Among 8 crystals of space group Cmc2_1, which one has a Debye temperature of 823 K, within 20 K? To answer this, we calculate the Debye temperature with r2SCAN in the unnamed plane-wave code, one candidate after another. The volume per atom of each candidate is known from earlier calculations. The values are listed below.

| candidate | volume per atom (Å³) |
|---|---|
| Sr2ZnAsP | 26.256 |
| Si2Ge3Sn | 23.430 |
| Al2GaN3 | 10.727 |
| Si2N2O | 11.868 |
| MoP2 | 14.756 |
| Ti2N2O | 16.357 |
| Ge2N2O | 13.801 |
| ZrHf2AlN | 16.922 |

For crystals of space group Cmc2_1, earlier results indicate that the volume per atom and the Debye temperature tend to move in opposite directions. This informs which candidate to try.

The first candidate is Ti2N2O. Its Debye temperature comes out as 436 K.

Too low. We move to a smaller volume per atom and select Al2GaN3, with 10.727 Å³. There the value is 813 K.

This crystal meets the requirement, and the search ends.